## Searching among crystals that contain tungsten for a given mean nearest-neighbour distance

Which of 12 crystals that contain tungsten reaches a mean nearest-neighbour distance of 1.927 Å, within 0.030 Å? To answer this, the mean nearest-neighbour distance is calculated with SevenNet-0 in SevenNet, one candidate after another.

The search can draw on the mean atomic mass, known for every candidate and set out in the table below.

| candidate | mean atomic mass (u) |
|---|---|
| Hf2TiWC4 (C2/m) | 79.6 |
| TiW2CN2 (P-6m2) | 75.9 |
| WMoC2 (Pmm2) | 76.0 |
| WMo (Cmmm) | 139.9 |
| W5Mo2N7 (P-6m2) | 86.4 |
| WAs (I4_1md) | 129.4 |
| Co2W2CS (Pmn2_1) | 88.3 |
| TaW2C3 (P-6m2) | 97.4 |
| WB2 (R-3m) | 68.5 |
| WMoPb4O10 (Cm) | 79.3 |
| Nb2W2C3 (I4/mmm) | 84.2 |
| Re2W (Fmmm) | 185.4 |

Among crystals that contain tungsten, a higher mean atomic mass has mostly gone together with a larger mean nearest-neighbour distance in earlier results, which provides a guide for the search.

The search opens with Co2W2CS, for which the mean nearest-neighbour distance comes to 2.046 Å. With the value too high, the next choice is WB2, which has a lower mean atomic mass of 68.5 u and gives 1.943 Å. WB2 meets the target with 1.943 Å, and the search ends after two runs.